**Crystals that contain sulfur: locating a crystal with a prescribed mean nearest-neighbour distance**

From 10 crystals that contain sulfur, a crystal with a mean nearest-neighbour distance of 2.60 Å, within 0.02 Å, was sought. Each candidate was calculated individually with r2SCAN+rVV10 in VASP 6.6.1.

For all candidates, the mean atomic mass had been determined previously. The values are listed below.

```json
[
  {"candidate": "Bi3SbTe3SeS2 (Cm)", "mean atomic mass (u)": 127.46},
  {"candidate": "Zr2HfSnS8 (P2/m)", "mean atomic mass (u)": 61.34},
  {"candidate": "HgPbS2 (P-4m2)", "mean atomic mass (u)": 117.98},
  {"candidate": "VPt2S6 (C2/m)", "mean atomic mass (u)": 70.38},
  {"candidate": "Mo4TeSe5S2 (P3m1)", "mean atomic mass (u)": 80.86},
  {"candidate": "Al3AsSeS2 (Cm)", "mean atomic mass (u)": 42.71},
  {"candidate": "Pb4Sb2Te2S5 (R-3m)", "mean atomic mass (u)": 114.45},
  {"candidate": "Nb2ReMoS8 (Pmm2)", "mean atomic mass (u)": 60.37},
  {"candidate": "NbWS4 (C2/m)", "mean atomic mass (u)": 67.50},
  {"candidate": "Mg2SeS (P-4m2)", "mean atomic mass (u)": 39.91}
]
```

The choice was guided by earlier results for crystals that contain sulfur, in which a higher mean atomic mass mostly went with a larger mean nearest-neighbour distance.

1. The initial candidate, Pb4Sb2Te2S5, gave a mean nearest-neighbour distance of 2.96 Å.
2. The result was too high, so a crystal with a lower mean atomic mass was chosen next: Nb2ReMoS8, with a mean atomic mass of 60.37 u. It gave 2.43 Å.
3. From the last two results, a straight line indicated a mean atomic mass of about 77.72 u. Of the crystals not yet calculated, Mo4TeSe5S2 (80.86 u) was closest and gave 2.52 Å.

No further candidate was calculated. Taken together, the results and the search rule indicated mean atomic mass between 80.86 u and 114.45 u for the wanted crystal, yet no untried candidate had a value there. Of all the results, that of Mo4TeSe5S2 came closest, with 2.52 Å.